Which of 9 crystals of two elements has a minimum optical phonon frequency of 181.10 cm⁻¹, within 10.00 cm⁻¹? We calculated the minimum optical phonon frequency for one candidate at a time with PET-OMAD-S+D3(BJ) in UPET.

The table gives the volume per atom of each candidate, taken from earlier calculations.

\begin{tabular}{lr}
\hline
candidate & volume per atom (Å³) \\
\hline
TiO2 (P4\_2/mnm) & 10.16 \\
SnO2 (I4\_1/amd) & 13.54 \\
SnC7 (P-43m) & 7.86 \\
BeO (P4\_2/mnm) & 7.03 \\
MoSe2 (P6\_3/mmc) & 18.66 \\
BeO (wurtzite) & 6.76 \\
SiC (P6\_3mc) & 10.17 \\
CO2 (R-3c) & 14.81 \\
TaAs2 (C2/m) & 17.07 \\
\hline
\end{tabular}

Among earlier results for crystals of two elements, those with a larger volume per atom mostly have a lower minimum optical phonon frequency, which guides the choice here.

The first candidate is TaAs2, with a minimum optical phonon frequency of 122.83 cm⁻¹. That is too low, so next is a crystal with a smaller volume per atom: CO2, at 14.81 Å³. It gives 10.62 cm⁻¹. With CO2 the result drifted away from the target, against expectation from the volume per atom. So the volume per atom is not all that counts, and we went on. Since the value falls short, we chose SnC7, with a smaller volume per atom of 7.86 Å³, and obtained 312.28 cm⁻¹. The last two results, taken on a straight line, point to a volume per atom near 10.88 Å³. Next is SiC, closest at 10.17 Å³. It gives 186.06 cm⁻¹. So this is the one, and the search is complete after four runs.